### A target bulk modulus among crystals of space group C2/m that contain fluorine

The aim is to find which of 8 crystals of space group C2/m that contain fluorine has a bulk modulus of 79 GPa, within 3 GPa. The bulk modulus is calculated for one candidate at a time with SevenNet-l3i5 in SevenNet 0.13.0. The volume per atom of each candidate is known from earlier calculations and is listed in the table below.

| candidate | volume per atom (Å³) |
|---|---|
| Cs4AgF5 | 30.76 |
| Mg3HgF8 | 12.71 |
| CaCdF4 | 13.92 |
| Mg6CdHgF16 | 12.61 |
| Cs4TlF5 | 27.47 |
| MnAl2FeF10 | 12.49 |
| Cs4KF5 | 26.96 |
| Ge2OF5 | 11.97 |

Earlier results for crystals of space group C2/m that contain fluorine show that those with a larger volume per atom mostly have a lower bulk modulus. This was used to guide the choice of the next candidate.

Starting with Cs4KF5, the calculated bulk modulus is 20 GPa.

The result is below the target, so we choose a crystal with a smaller volume per atom, namely Mg3HgF8 (12.71 Å³). It gives 79 GPa.

The target is met by Mg3HgF8, with 79 GPa. The search took two runs.